Finding a crystal with a chosen density among crystals that contain aluminium

Among 10 crystals that contain aluminium, which one reaches a density of 8.909 g/cm³, within 0.300 g/cm³? We calculate the density with LDA in Quantum ESPRESSO, candidate by candidate.

The table gives the known mean atomic mass of each candidate:

| candidate | mean atomic mass (u) |
|---|---|
| AlP (WC type) | 29.0 |
| TaAlNi2 (Heusler) | 81.3 |
| SrAlAg2Sb (I4mm) | 90.4 |
| LaScAl4 (F-43m) | 48.6 |
| AlN (P4_2/mnm) | 20.5 |
| AlGa2P3 (Imm2) | 43.2 |
| AlCo2Ru (Heusler) | 61.5 |
| ScAlGaN3 (Imm2) | 30.6 |
| Al3InN4 (Pm-3m) | 31.5 |
| TaAlCoIr (P4mm) | 114.8 |

The trend holds within crystals that contain aluminium. Earlier results link a higher mean atomic mass to a higher density in most cases. So the mean atomic mass guides the choice.

1. Starting with ScAlGaN3, we obtain 5.368 g/cm³.
2. We are below the target. We pick a crystal with a higher mean atomic mass. That is AlCo2Ru, with 61.5 u, and it gives 8.766 g/cm³.

With 8.766 g/cm³, AlCo2Ru reaches the target of 8.909 g/cm³. The search ends after two runs.